Calculations with PBEsol in Quantum ESPRESSO, made for one candidate at a time, are to find which of 13 crystals that contain cadmium has a bulk modulus of 134.26 GPa, within 4.00 GPa. The volume per atom of every candidate is known from previous calculations and is collected in the following table.

```json
[
  {"candidate": "CdAu (CsCl type)", "volume per atom (Å³)": 18.3},
  {"candidate": "ZnCd3Te4 (P3m1)", "volume per atom (Å³)": 32.7},
  {"candidate": "ZnCd2Te2Se (P3m1)", "volume per atom (Å³)": 30.1},
  {"candidate": "Ca3TlCd2 (P-3m1)", "volume per atom (Å³)": 27.0},
  {"candidate": "Mg2Cd2Te3Se (Fmm2)", "volume per atom (Å³)": 32.0},
  {"candidate": "ZrCd3 (Cu3Au type)", "volume per atom (Å³)": 20.5},
  {"candidate": "BaCd3F8 (Pm-3m)", "volume per atom (Å³)": 14.6},
  {"candidate": "Zn3CdO4 (Cm)", "volume per atom (Å³)": 12.8},
  {"candidate": "Cd2Pd (I4/mcm)", "volume per atom (Å³)": 19.1},
  {"candidate": "Na2Cd3Te4 (P-43m)", "volume per atom (Å³)": 33.6},
  {"candidate": "SrCdF4 (R-3m)", "volume per atom (Å³)": 14.4},
  {"candidate": "Nb2Cd2O7 (Fd-3m)", "volume per atom (Å³)": 12.6},
  {"candidate": "HgCdTe2 (P-4m2)", "volume per atom (Å³)": 34.6}
]
```

For crystals that contain cadmium, previous results indicate that the bulk modulus is mostly lower where the volume per atom is larger. The search uses this to select candidates.

For Cd2Pd, the first candidate, the calculated bulk modulus is 70.97 GPa.

To raise the value, a crystal with a smaller volume per atom is needed. Nb2Cd2O7, with 12.6 Å³, gives 159.41 GPa.

A straight line through the last two results suggests a volume per atom near 14.4 Å³. SrCdF4, at 14.4 Å³, is the nearest remaining candidate and yields 88.55 GPa.

A linear estimate from the last two results places the target near a volume per atom of 13.2 Å³. The closest remaining candidate is Zn3CdO4, at 12.8 Å³, which yields 131.72 GPa.

This crystal meets the target, and the search ends after four runs.